For Sc3Zr3FeTe2 (Amm2), the share of Zr replaced by Hf giving a longitudinal speed of sound of 4.48 km/s, to within 0.03 km/s, was sought through a series of calculations with MACE-MPA-0 in MACE. The runs were restricted to the following settings: 0, 33.3, 66.7 and 100 %.

The run at 66.7 % came first and gave 4.11 km/s. With the result too low and no direction yet known, the next run was placed at 33.3 %. It gave 4.26 km/s. The change was in the right direction but too small. A run further along, at 0 %, gave 4.48 km/s. The target of 4.48 km/s was thereby met within the tolerance, and the search ended after three runs.

A record of all runs, kept in the order in which they were made, follows.

```json
[
  {"share replaced (%)": 66.7, "longitudinal speed of sound (km/s)": 4.11},
  {"share replaced (%)": 33.3, "longitudinal speed of sound (km/s)": 4.26},
  {"share replaced (%)": 0, "longitudinal speed of sound (km/s)": 4.48}
]
```